**On the choice of biaxial strain in the (100) plane that gives Cu2SiSe3 (Cc) a desired median optical transition energy**

Calculations with r2SCAN in VASP are used to determine the biaxial strain in the (100) plane at which Cu2SiSe3 (Cc) attains a median optical transition energy of 3.40 eV, to within 0.04 eV. At our disposal are runs at the settings 0, +1.5, +3 and +4.5 % and at no others, and it is within this set that the answer has to be found.

The search opens with a run at +4.5 %, which gives 3.11 eV.

Since the first run used a boundary setting and fell short of the target, there was no choice about the direction in which to proceed. The following run, with +3 %, gave 3.40 eV.

The result falls within the tolerance of the target, and the search is complete after two runs.